Finding the pressure that gives BaRuO3 (cubic perovskite) a set maximum atomic spin moment

Find, with PBE in CP2K, the pressure that gives BaRuO3 (cubic perovskite) a maximum atomic spin moment of 0.95 μB within 0.01 μB. All structures had been relaxed with PBEsol first. Only the settings 2, 4, 6 and 8 GPa are available for runs.

A first run at 8 GPa yields 0.79 μB. With the extreme setting the value is too low, which leaves settings on one side only. 4 GPa comes next and gives 0.95 μB. This matches 0.95 μB within the tolerance. The search ends after two runs.